# Pressure required for a target maximum atomic spin moment in BaMnAsP (I4/mmm)

To find at which pressure the maximum atomic spin moment of BaMnAsP (I4/mmm) comes to 2.536 μB, within 0.009 μB, we ran calculations with PBEsol in Quantum ESPRESSO 7.5. Only the settings 0, 0.5, 1 and 2 GPa can be used for the calculations.

We start at 0 GPa, which gives 2.712 μB. The starting setting sat at the edge of what is available, and the value it produced is too high. That leaves only settings on one side. Running 0.5 GPa next gives 2.670 μB. Drawing a straight line through the last two results gives about 2.10 GPa for the target. The closest setting that can be run is 2 GPa. It gives 2.535 μB. That is within the accepted range of the target, so the search finishes here.

The table below lists every run described above, in the order in which they were carried out.

```
pressure (GPa),max. spin moment of an atom (μB)
0,2.712
0.5,2.670
2,2.535
```